At which biaxial strain in the (001) plane does the volume per atom of PtS (P4_2/mmc) reach 18.773 Å³, give or take 0.030 Å³? Calculations with PBE in VASP can answer that. The choice is limited to the settings that can actually be calculated, namely -3, -2, -1 and 0 %.

A first calculation at 0 % yields 19.012 Å³. Physics gives a clear hint here, since stretching a crystal usually gives it more volume. As the value so far is too high, the next step is -2 %, which yields 18.563 Å³. The last two runs, joined by a straight line, reach the target at roughly -1.1 %. So the next run is at -1 %, the nearest setting available, giving 18.786 Å³. With this result inside the tolerance, the search is complete after three runs.